Calculations with LDA in VASP were used to find which of 10 crystals of space group P1 that contain selenium has a band gap of 0.59 eV, within 0.10 eV. We calculated one candidate at a time. Before these calculations, the structures were relaxed with PBEsol, which is a different method.

For all candidates, the mean atomic mass is known in advance, as listed below.

```
candidate     mean atomic mass (u)
FeGe2Te2Se                      89
GaIn3Te3Se                     109
Ge4Sn2TeSe5                     88
Ga2In6Te6SeS                   107
Si3GeP4SeO                      38
Li2H6SeSO10                     15
Ge2SnTe2Se                     100
Si3GeAs4SeO                     55
Ge2PbTe2Se                     114
Si3GeSeN4O                      31
```

For crystals of space group P1 that contain selenium, earlier results indicate that the band gap is mostly smaller where the mean atomic mass is higher. The choice of candidates follows this trend. For the first candidate, FeGe2Te2Se, the band gap came out as 0.00 eV. With the result below the target, we turned to Si3GeAs4SeO, whose mean atomic mass of 55 u is lower. It yielded 0.36 eV. The last two results define a straight line that reaches the target at a mean atomic mass of about 33 u. The nearest remaining candidate, Si3GeSeN4O with 31 u, gave 3.46 eV. The last result exceeded the target. We therefore moved to a higher mean atomic mass and calculated Si3GeP4SeO (38 u), obtaining 0.67 eV. It is therefore the crystal that was looked for. The search required four runs.